**Picking one of the crystals that contain barium by its minimum direct gap**

The goal is a minimum direct gap of 0.5 eV, within 0.1 eV, among 10 crystals that contain barium. The candidates are calculated one by one with PBE in CP2K 2026.2.

From previous calculations we already know the formation energy of each candidate. These values are listed here.

\begin{tabular}{lr}
\hline
candidate & formation energy (eV/atom) \\
\hline
BaSrHfTiO6 (F-43m) & -3.27 \\
Ba2Ti3PbO9 (P4/mmm) & -2.82 \\
Ba2SbI (P3m1) & -1.42 \\
BaSrMg4Sb4 (P-3m1) & -0.74 \\
Ba6SiTeN2 (P-6m2) & -0.68 \\
Ba2CaSn3O9 (Amm2) & -2.00 \\
Ba4NbInO8 (C2/m) & -2.58 \\
BaCd2As2 (P-3m1) & -0.64 \\
Ba3HfTi2O9 (Cmmm) & -3.20 \\
BaO (P4/nmm) & -2.37 \\
\hline
\end{tabular}

Earlier results for crystals that contain barium show that those with a higher formation energy mostly have a smaller minimum direct gap, and this guides which candidate to try next.

The search begins with BaSrHfTiO6, at 2.4 eV.

That is too high, so a crystal with a higher formation energy is next: Ba2SbI, whose formation energy is −1.42 eV/atom. It gives 1.5 eV.

The target lies below this value. The next crystal should have a higher formation energy, and Ba6SiTeN2, at −0.68 eV/atom, is chosen. Its result is 0.4 eV.

That matches the target of 0.5 eV closely enough, and this crystal is the one the search was after.